The lattice parameter c of NiPt3Si3Ge (Pm) as a function of pressure

This search seeks the pressure for which NiPt3Si3Ge (Pm) has a lattice parameter c of 5.81 Å, with a tolerance of 0.01 Å. Each run is a SevenNet-l3i5 calculation performed in SevenNet 0.13.0. Calculations are available only at the following settings: 0, 4, 8 and 16 GPa.

The initial setting is 0 GPa. This gives 6.07 Å.

The result up to this point is too high. Given that pressure usually shortens the lattice parameters, the setting 4 GPa is examined next. It gives 5.98 Å.

According to a linear estimate based on the last two runs, the target should be met at about 11.6 GPa. At 8 GPa, the nearest setting that can be used, the result is 5.92 Å.

A straight line through the last two results reaches the target at about 15.3 GPa. The nearest available setting, 16 GPa, gives 5.81 Å.

This is within the tolerance around the target, and no further runs are needed. The search required four runs in total.